The share of Ge replaced by Si at which the band gap of ZrMnIrGe (F-43m) equals 0.94 eV within 0.01 eV is sought. Calculations are carried out with DD-PBE0 in the unnamed code. The crystal structures used here had been relaxed beforehand with HSE06. Runs are restricted to the settings 0, 33.3, 66.7 and 100 %.

The first run is made at 0 % and gives 0.68 eV. With the first run made at a limit of the range and its value too low, settings on only one side are left for consideration. 66.7 % is selected next. The result is 0.85 eV.

The direction of the last step was correct, but its size was too small. A further step to 100 % gives 0.94 eV. This result is accepted as within the tolerance, and the search is concluded.